For CuPd (CsCl type), the pressure was sought at which the maximum zone-centre phonon frequency without LO shift equalled 233.9 cm⁻¹ to within 2.0 cm⁻¹. All runs used PBEsol in VASP 6.6.1. The calculations could be set up at 0, 4, 8, 12 and 16 GPa and at no other settings.

Run one was done at 0 GPa and gave 222.7 cm⁻¹. The search started from an end setting, where the value was found to be too low. This left settings on one side only. 8 GPa followed and yielded 242.1 cm⁻¹.

A straight-line estimate through the last two results gave roughly 4.6 GPa. Rounded to the nearest available setting, 4 GPa, this yielded 232.8 cm⁻¹. This satisfied the target value, 233.9 cm⁻¹, within the tolerance. The search was stopped after three runs.